There are 13 crystals that contain magnesium to choose from. We want a formation energy of -1.21 eV/atom, with a tolerance of 0.06 eV/atom. Quantum ESPRESSO computes one candidate at a time with PBE. The following table shows the mean atomic mass for each candidate. These values are known in advance.

```
candidate   structure  mean atomic mass (u)
Mg2CdCu3O6         Cm                    37
MgAlGaSe4         R3m                    62
MgMoH2O5          P-1                    22
BaMg2P2         P-3m1                    50
MgH2SeO5         C2/c                    21
MgHf2B6          R-3m                    50
MgTiN2           Pnma                    25
MgNiPCl         I-4m2                    37
CaMgZn2O4       P-42m                    32
MgZnSiGeO6         R3                    29
Mg4PdO6          R-3c                    27
CaMgPI            R3m                    56
LiMg2Ge         F-43m                    32
```

Among crystals that contain magnesium, a higher mean atomic mass mostly goes with a higher formation energy. Earlier results show this. We use it to pick the next candidate. The first candidate is BaMg2P2. Its formation energy comes out as -0.96 eV/atom. The result lies above the target. So we move to a lower mean atomic mass. Mg2CdCu3O6, with 37 u, gives -1.18 eV/atom. This matches the target of -1.21 eV/atom. The crystal sought is found after two runs.